Calculations with LDA in VASP were used to determine the pressure at which the volume per atom of Sr2TiSnO6 (P4/mmm) reaches 11.819 Å³, within 0.040 Å³. No settings other than 0, 4, 8 and 16 GPa were considered in the calculations.

The search is started at 0 GPa, where 12.292 Å³ is obtained. The next run used 8 GPa, which gave 11.818 Å³. This setting was chosen on the side indicated by physics, since pressure lowers the volume per atom and the preceding value was too high. The deviation from the target is within the tolerance. The search was therefore closed. From an interpolation between the runs, exactly 11.819 Å³ is expected at about 7.98 GPa.